Using r2SCAN in GPAW, we search for the pressure at which the band gap of Ga3InTe2Se2 (P3m1) lies within 0.004 eV of 0.290 eV. We start from structures that had already been relaxed with PBE+D3(BJ). The setting cannot be varied freely here, because results can be obtained at 0, 1, 2 and 4 GPa and at no other values.

Our first run is made at 4 GPa, and it gives 0.498 eV.
With the first setting taken from one end of the range, the value it gives is too high, and so the search can only continue in one direction. Moving on to 2 GPa, we obtain 0.346 eV.
Drawing a straight line through the last two results, we expect the target near 1.3 GPa. We therefore run at 1 GPa, the closest setting available, and obtain 0.290 eV.
Since this is close enough to the target of 0.290 eV, no further runs are needed.